**Screening of crystals that contain lanthanum for a set elastic constant C12**

The aim is to find, among 12 crystals that contain lanthanum, one with an elastic constant C12 of 57 GPa, within 4 GPa. Candidates are calculated one at a time with MACE-MPA-0 in MACE 0.3.16. For the candidates, earlier calculations provide the mean nearest-neighbour distance listed here.

| candidate | structure | mean nearest-neighbour distance (Å) |
|---|---|---|
| KLaV2O6 | P4/mmm | 2.104 |
| La2CuAgSi2 | P-6m2 | 2.744 |
| CaLa2MnO6 | R-3 | 2.062 |
| LaAl3O6 | R3 | 1.946 |
| LaCo2SiGe | I4mm | 2.485 |
| KLaRu2Se6 | P4/mmm | 2.644 |
| K2La2Si3O10 | I4/mmm | 1.959 |
| LaMg | CsCl type | 3.433 |
| CaLaTa2O6 | Fm-3m | 2.190 |
| LaInPd | P-62m | 2.983 |
| KLaGeO4 | P4/nmm | 2.126 |
| KLaZr2O6 | P4/mmm | 2.249 |

The choice is guided by earlier results for crystals that contain lanthanum: those with a larger mean nearest-neighbour distance mostly have a lower elastic constant C12.

Starting with KLaV2O6, the elastic constant C12 comes out as 134 GPa. Too high. Next comes LaInPd, whose mean nearest-neighbour distance is larger at 2.983 Å, and it gives 42 GPa. Using a straight line through the last two results, the target mean nearest-neighbour distance is about 2.840 Å. Among the remaining candidates La2CuAgSi2 is closest, at 2.744 Å, and yields 43 GPa. Since the result is too low, LaCo2SiGe is chosen for its smaller mean nearest-neighbour distance (2.485 Å). It gives 58 GPa. Here the result falls within the tolerance, identifying this crystal as the one looked for.